## Single layers screened by electron affinity

Task: among 10 single layers, find one with an electron affinity of 4.919 eV (tolerance 0.100 eV). Method: RPBE, in GPAW, one candidate per run.

Earlier calculations give the following values of band gap for the candidates.

```
candidate  band gap (eV)
AlP                2.261
SnSe2              0.868
BP                 0.950
MoTe2              1.018
BAs                0.793
BN                 4.554
BSb                0.356
YClO               5.198
HfSeS              0.987
ZrSeS              0.848
```

Trend for single layers from earlier results: larger band gap, mostly smaller electron affinity. The candidates are chosen accordingly.

1. First, ZrSeS. Result: 5.043 eV.
2. The result exceeds the target. Next: MoTe2, whose band gap is larger (1.018 eV). Result: 3.781 eV.
3. The result falls short of the target. Next: SnSe2, whose band gap is smaller (0.868 eV). Result: 5.170 eV.
4. Too high. Next candidate, larger in band gap: HfSeS (0.987 eV), with 4.850 eV.

This crystal is the one sought, and the search ends.